To locate the biaxial strain in the (11-20) plane that brings the mean nearest-neighbour distance of AlIn2P3 (P3m1) to 2.4589 Å (tolerance 0.0020 Å), we carried out a series of PBE calculations with VASP. Calculations are available only at the following settings: -1, 0, +1 and +2 %.

At 0 %, the calculation gives 2.4737 Å. Because stretching a crystal usually moves its atoms apart, a value that is too high indicates on which side the target lies. The next run was therefore made at -1 % and yielded 2.4584 Å. With the target of 2.4589 Å reproduced within the tolerance, the search is complete. Interpolated between the runs, exactly 2.4589 Å would be attained at roughly -0.97 %.